We seek the share of Zn replaced by Mg that brings the lattice parameter c of ZnAlSbTe (R3m) to 7.82 Å, within 0.02 Å, using WC calculations in SIESTA. Given: calculations can be carried out at 0, 33.3, 66.7 and 100 % and at no intermediate or further setting.

Run 1 (0 %): 7.56 Å. Since the first run already sat at an end of the range and came out too low, every remaining candidate lies on one side of it. Next: 33.3 %. Result: 7.64 Å. The last step went the right way but not far enough, so 66.7 %, further on, is next. It gives 7.75 Å. The linear estimate is about 88 %, and the nearest setting available is 100 %. It gives 7.87 Å. The available settings do not reach 7.82 Å within the tolerance. The bracketing neighbours are 66.7 % and 100 %, and the closer of the two is 100 %, with 7.87 Å. Joining the two results by a straight line, the target corresponds to about 86 %.